Using VASP 6.6.1 with PBEsol, we look for the biaxial strain in the (0001) plane at which the density of InCuO2 (P6_3/mmc) comes to 6.606 g/cm³, to within 0.020 g/cm³. At settings other than -3.6, -2.4, -1.2 and 0 %, no runs can be done.

At 0 %, the first run gives 6.380 g/cm³.

So far the result is too low. Because stretching a crystal usually lowers its density, the search turns to -2.4 %. The run there gives 6.596 g/cm³. This falls within the tolerance, so the search for 6.606 g/cm³ ends with two runs.